Finding the biaxial strain in the (010) plane at which WMoSi2Ge2 (Cm) reaches a target mean nearest-neighbour distance

Target: a mean nearest-neighbour distance of 2.6041 Å for WMoSi2Ge2 (Cm), with a tolerance of 0.0020 Å. We vary the biaxial strain in the (010) plane and calculate each case with PBEsol in GPAW. Any run has to use one of -1.2, 0, +1.2 and +2.4 %. Settings in between are not available.

At +1.2 % the result is 2.6380 Å. The current value is too high, and stretching a crystal usually moves its atoms apart. So the next run uses -1.2 %. The result is 2.6040 Å. The result matches 2.6041 Å within the tolerance, which ends the search after two runs. If we interpolate, the exact value 2.6041 Å falls at roughly -1.19 %.